Using PBE in GPAW, we vary the pressure for K2MgCrF6 (I4/mmm) until its mean nearest-neighbour distance comes to 2.1303 Å, within 0.0030 Å. Keep in mind that runs can be done only at 0, 2.5, 5 and 10 GPa.

At 0 GPa, the first result is 2.1573 Å. Because pressure usually brings the atoms closer together, a value that is too high calls for 5 GPa next. This run gives 2.1292 Å.

The result lies within the tolerance, and the search is done after two runs. By interpolation, the setting for exactly 2.1303 Å is about 4.80 GPa.